To find which of 11 crystals of space group P1 has a band gap of 0.804 eV within 0.200 eV, calculations with LAK in VASP were carried out candidate by candidate. The crystal structures had previously been relaxed with r2SCAN.

Each candidate's mean atomic mass, known beforehand, is shown below.

| candidate | mean atomic mass (u) |
|---|---|
| PtPb3P2 | 146.44 |
| Na4Mg2SeS3 | 31.57 |
| PbBiSbS3O3 | 75.79 |
| TaNbMo2As8 | 88.76 |
| HfTi7O16 | 32.06 |
| MgZn3Cl8 | 42.00 |
| Zn4Si3GeN8 | 33.15 |
| Ta6NbSbN8O8 | 64.18 |
| Si2GeSnO8 | 31.29 |
| TaNb5O15 | 42.16 |
| Pb2BiSb3S6O6 | 70.95 |

In the search, use was made of the tendency, seen in earlier results for crystals of space group P1, of a higher mean atomic mass to go mostly with a smaller band gap. First, HfTi7O16 was calculated, yielding a band gap of 2.972 eV. This result is too high, so a candidate with a higher mean atomic mass was taken next: Pb2BiSb3S6O6, with a mean atomic mass of 70.95 u. It gave 0.941 eV. This crystal was therefore identified as the one sought, after two runs.